### Selecting among crystals that contain calcium a crystal with a chosen effective electron mass

Our question is which of 12 crystals that contain calcium has an effective electron mass equal to 0.29 mₑ, within a tolerance of 0.03 mₑ. We answer it by calculating one candidate at a time, with PBE in the unnamed plane-wave code. Before we begin, it is helpful to see the minimum direct gap of each candidate. The values in the table come from earlier calculations.

```
candidate,structure,minimum direct gap (eV)
Ca4BiPO,I4mm,1.2
Na4CaTe2Cl2,I4/mmm,1.4
SrCaSn,Pnma,0.3
CsCa2Nb3O10,P4/mmm,2.1
CaPb2Cl6,I4/mmm,2.6
CaMnSe2,I4_1/amd,1.3
CaZn3O4,Pm,1.3
Ca6GaN5,P6_3/mcm,0.9
SrCaHf2O6,I-42m,4.2
CaHgGeSe3,P-6,1.4
SrCaGe,Pnma,0.5
Ca2TaBiO6,I4/m,2.5
```

Among crystals that contain calcium, a larger minimum direct gap has mostly gone together with a larger effective electron mass in earlier results. This helps us decide which candidate to try next. To begin with, we calculate SrCaGe and find an effective electron mass of 0.23 mₑ. The result lies below the target. We therefore turn to Ca4BiPO, which has a larger minimum direct gap of 1.2 eV, and obtain 0.26 mₑ. With this result we have found the crystal we were looking for, and no further candidates need to be examined.